Problem: which of 14 crystals that contain phosphorus has a density of 4.503 g/cm³, within 0.200 g/cm³? The density is calculated with SevenNet-l3i5 in SevenNet, one candidate at a time.

For all candidates, the mean atomic mass is given below:

```
candidate      structure  mean atomic mass (u)
Mg2PCl              P3m1                    29
Ga4P3N                Cm                    48
TbP            rock salt                    95
AlGaPN            Pmc2_1                    35
Ga2In2SbP3           R3m                    73
AlIn4As4P             Cm                    82
MnFeCo2P2         Pmn2_1                    48
TaP            rock salt                   106
Al2AsP              Ima2                    40
Al2GaInSb2AsP         Cm                    73
MgSiP2             I-42d                    29
Mg2SnPCl3         P4/mmm                    44
In2AsP               R3m                    84
Mn3Ni3GeP2           P-6                    53
```

Among crystals that contain phosphorus, a higher mean atomic mass has mostly gone with a higher density in earlier results, so the search uses this as a guide.

For Mg2PCl, the first candidate, the calculation gives 2.219 g/cm³.

Too low. Next is Mn3Ni3GeP2, chosen for its higher mean atomic mass of 53 u, and it gives 7.393 g/cm³.

From the last two results, a linear estimate points to a mean atomic mass of about 40 u. Of the remaining crystals, Al2AsP, at 40 u, is nearest. It gives 3.015 g/cm³.

A straight line through the last two results puts the target at a mean atomic mass of about 44 u. Of the crystals left, Mg2SnPCl3 comes nearest (44 u) and gives 3.172 g/cm³.

Since the value is too low, the search moves to a higher mean atomic mass. The choice is Ga4P3N (48 u), which gives 4.339 g/cm³.

That matches the target of 4.503 g/cm³, and the search stops after five runs.